**Selection of crystals that contain germanium by effective electron mass**

This entry searches 10 crystals that contain germanium for an effective electron mass of 0.364 mₑ, allowing a deviation of 0.040 mₑ. Each candidate is calculated separately with MS2 in GPAW 26.7.0. The crystal structures had previously been relaxed with rev-vdW-DF2, and these calculations were made on the relaxed structures.

Listed below is the minimum direct gap of each candidate, as found in earlier calculations.

| candidate | minimum direct gap (eV) |
|---|---|
| Ge5O6 (P2_1/c) | 2.336 |
| Ge5Sn3TeSe7 (Pm) | 0.641 |
| Ge4TeSe2S (Pm) | 0.840 |
| GeSnS2 (Pmc2_1) | 1.277 |
| GeSe (Pnma) | 1.034 |
| GeSnO2 (Pmc2_1) | 1.698 |
| MgSi2GeO6 (R3) | 3.696 |
| ScGe2SbS5 (P3m1) | 0.898 |
| GeSnO2 (Cmc2_1) | 2.139 |
| MgGeSn2O4 (Cm) | 1.145 |

Among crystals that contain germanium, a larger minimum direct gap has generally gone together with a larger effective electron mass in earlier results, and the search makes use of this. The search begins with GeSnO2 (Cmc2_1). Its effective electron mass is calculated to be 0.430 mₑ. Being too high, this result points to a crystal with a smaller minimum direct gap. The choice falls on GeSnO2 (Pmc2_1) (1.698 eV), which yields 0.363 mₑ. Since this result is within the tolerance, the crystal in question is the one looked for.